Question: at which share of Hf replaced by Zr does the volume per atom of Hf3N4 (I-43d) reach 15.563 Å³, within 0.020 Å³? We answer it with calculations using PET-OMat-S in UPET. The available settings are 0, 16.7, 66.7, 83.3 and 100 %. There are no runs at any other setting.

The first run is at 100 % and gives 15.981 Å³. Too high at an extreme setting means the search can only move one way. The next run uses 83.3 % and returns 15.903 Å³. Draw a straight line through the last two points: it hits the target near 11 %. We take 16.7 %, the closest setting, and get 15.598 Å³. Same direction, one step further: 0 %, with 15.520 Å³. The results for 0 % and 16.7 %, two neighbouring settings, lie on either side of 15.563 Å³. Neither is within the tolerance. Closest is 16.7 %, at 15.598 Å³. Joining the two results with a straight line, the target is reached at about 9 %.